Adjusting the biaxial strain in the (0001) plane to set the minimum optical phonon frequency of NaTlO2 (R-3m)

To find the biaxial strain in the (0001) plane for which the minimum optical phonon frequency of NaTlO2 (R-3m) equals 136.13 cm⁻¹ within 0.50 cm⁻¹, we run a series of PBEsol calculations in VASP. We can run calculations at -3, -2, -1 and 0 %, and at no other settings.

A first calculation at 0 % yields 132.28 cm⁻¹. Next came −1 %, which gave 135.16 cm⁻¹. It was chosen because the first run, made at the outermost setting, had produced a value that was too low, leaving only the settings on one side.

We are heading in the right direction but are not there yet. A run at −2 %, further along, gives 137.87 cm⁻¹. No available setting works here. The neighbouring settings −2 % and −1 % bracket the target of 136.13 cm⁻¹, yet both miss it by more than the tolerance. The closest result comes from −1 %, at 135.16 cm⁻¹. Drawing a straight line between the two results puts the target at roughly −1.4 %.